Among 8 crystals of space group I-42m, we look for one whose density is 3.868 g/cm³, give or take 0.070 g/cm³, using rev-vdW-DF2 in VASP to calculate one candidate after another. The mean atomic masses of all candidates are known from the start:

| candidate | mean atomic mass (u) |
|---|---|
| AlPO4 | 20.3 |
| Cu2WS4 | 62.7 |
| Li2AlGaI8 | 93.8 |
| ZnGa2S4 | 47.6 |
| CdAg2GeTe4 | 113.9 |
| SiGe3S8 | 41.9 |
| Si3GeO8 | 23.7 |
| ZnCu2GeS4 | 49.2 |

Earlier results for crystals of space group I-42m show that those with a higher mean atomic mass mostly have a higher density. This guides the choice of the next candidate.

1. First up is AlPO4, which gives 2.796 g/cm³.
2. The value falls short, which calls for a higher mean atomic mass. Next comes ZnCu2GeS4, with 49.2 u, and it yields 4.327 g/cm³.
3. A straight-line estimate from the last two runs calls for a mean atomic mass of around 40.5 u. Next comes SiGe3S8, the nearest remaining candidate at 41.9 u, which gives 3.182 g/cm³.
4. If the last two results are joined by a straight line, the target falls at a mean atomic mass of roughly 46.3 u. Of the remaining crystals, ZnGa2S4 (47.6 u) is nearest, and it yields 3.824 g/cm³.

The value lies within the tolerance, which makes this crystal the answer to the search.